This problem asks for the strain along [001] under uniaxial stress that brings the effective hole mass of WMo3Se4S4 (Cm) to 0.80 mₑ, within 0.01 mₑ. Each run is a PBE+D3(BJ) calculation in VASP 6.6.1. Calculations can be carried out only at the following settings: 0, +1.5, +3 and +4.5 %.

A first run is made at +4.5 %. It gives 0.72 mₑ.

The first run, at the extreme setting, gave a value that was too low, which leaves only one direction open. The run at +1.5 % comes next and yields 0.79 mₑ. At +1.5 %, the value of 0.79 mₑ meets the target of 0.80 mₑ, and the search is complete after two runs.